Finding the biaxial strain in its plane that gives WMo2S6 (single layer) the wanted minimum direct gap

For WMo2S6 (single layer), I'm looking for the biaxial strain in its plane that gives a minimum direct gap of 1.081 eV ± 0.040 eV, using PBE in Quantum ESPRESSO 7.5. The runs are limited to the following settings: 0, +1.2, +2.4 and +3.6 %.

Starting point 0 %, result 1.619 eV. First run: an extreme setting, and the value is too high. There is nothing further out in that direction, so the search moves the other way. +2.4 % gives 1.102 eV. Close enough to the target of 1.081 eV. Done after two runs.